Adjusting the strain along [010] under uniaxial stress to obtain a chosen transverse strain for NbRh (Pmma)

In this section I look for the strain along [010] under uniaxial stress that brings the transverse strain of NbRh (Pmma) to -0.4 %, within 0.1 %, with calculations done in the chgnet package at the CHGNet 0.3.0 level. Only the settings -2, -1, +1 and +2 % were available for the runs.

Starting at -2 %, the calculation returns 0.8 %. It is known that a crystal that is stretched in one direction usually shrinks across it. As the current value was too high, this pointed towards -1 %, and that run returned 0.4 %. According to a straight line through the last two points, the target lies at about +1.0 %. The nearest setting that can be used is +1 %, which gives -0.4 %. This meets the target of -0.4 % within the tolerance, which brought the search to an end.